We look for the strain along [001] under uniaxial stress that gives Zr2CN (P4/mmm) a minimum optical phonon frequency of 228.5 cm⁻¹, within 0.9 cm⁻¹, using LDA calculations in the unnamed code. For this exercise, the available settings are limited to -3, -1.5, 0, +1.5 and +3 %.

We start at +3 % and obtain 210.6 cm⁻¹. Since the starting setting was an extreme one and its result came out too low, the search can only move in one direction. Trying 0 % gives 219.8 cm⁻¹.

The last two runs, joined by a straight line, point to about -2.8 %. At -3 %, the nearest setting available, the result is 229.1 cm⁻¹. This result lies within the tolerance, and the search ends here.